**Which pressure gives ScSb (rock salt) the mean nearest-neighbour distance I wanted**

At what pressure does ScSb (rock salt) reach a mean nearest-neighbour distance of 2.868 Å, within 0.004 Å? I worked it out with r2SCAN calculations in the unnamed plane-wave code. I can only run the calculations at 0, 1.5, 3 and 6 GPa, so the answer has to come from one of those settings.

I started at 0 GPa and got 2.941 Å. So far the value is too high. We know that pressure usually brings the atoms closer together, so the next setting I tried was 1.5 GPa. It gave 2.921 Å.

The straight line through the last two results hits the target around 5.5 GPa. The closest setting is 6 GPa, and that gives 2.870 Å. This is close enough to 2.868 Å, so no further runs were needed.